Search for the biaxial strain in the (0001) plane at which Ga3AlN4 (P3m1) reaches a given maximum zone-centre phonon frequency without LO shift

Goal: a maximum zone-centre phonon frequency without LO shift of 756 cm⁻¹ for Ga3AlN4 (P3m1), within 1 cm⁻¹, by varying the biaxial strain in the (0001) plane. All runs use r2SCAN in the unnamed code. Calculations can be run at 0, +1, +2 and +3 % and at no other settings.

The search starts at 0 % with a result of 779 cm⁻¹. The first run used an end of the available range and gave a value above the target. Only settings on one side remain, so +2 % is run next. It gives 763 cm⁻¹. A straight line through the last two runs reaches the target at about +2.9 %. The nearest available setting, +3 %, gives 756 cm⁻¹. This meets the target 756 cm⁻¹ within the tolerance. The search ends here, after three runs.